Using vdW-DF-C09 in SIESTA 5.4.2, we calculate the effective hole mass of one candidate after another from 8 crystals that contain bromine until one comes within 0.06 mₑ of 0.95 mₑ. The table below lists the band gap of each candidate, taken from earlier calculations.

```
candidate            band gap (eV)
ScAgBr4 (P2/m)                1.29
LiLaBr4 (R-3m)                1.94
RbAlPBr (Cc)                  2.06
Cs3SnPb2Br9 (P-3m1)           0.94
SnBr2 (Pnma)                  2.24
Cs2BrF (P4/mbm)               4.37
Cs3Sn2PbBr9 (P-3m1)           0.55
AuBr (P4_2/ncm)               1.39
```

The choice is guided by earlier results for crystals that contain bromine, in which those with a larger band gap mostly have a larger effective hole mass as well.

The first candidate is SnBr2, whose effective hole mass comes out as 0.57 mₑ.

The result is below the target. We therefore move to a larger band gap and take Cs2BrF (4.37 eV), which gives 0.97 mₑ.

That matches the target, 0.95 mₑ, and the search ends here.